Which biaxial strain in the (001) plane gives Sr4CuAgO8 (C2/m) a volume per atom of 13.436 Å³, within 0.040 Å³, is the question here, and calculations with PBE in VASP 6.6.1 settle it. Runs are available at -4.5, -3, -1.5 and 0 % and at no other settings.

We begin at 0 % and obtain 14.266 Å³. The current result is too high, and stretching a crystal usually gives it more volume. The next run therefore uses -3 % and yields 13.718 Å³. The linear estimate from the last two runs points to about -4.5 %. We run the nearest available setting, -4.5 %, and obtain 13.440 Å³. With this result inside the tolerance, the search concludes.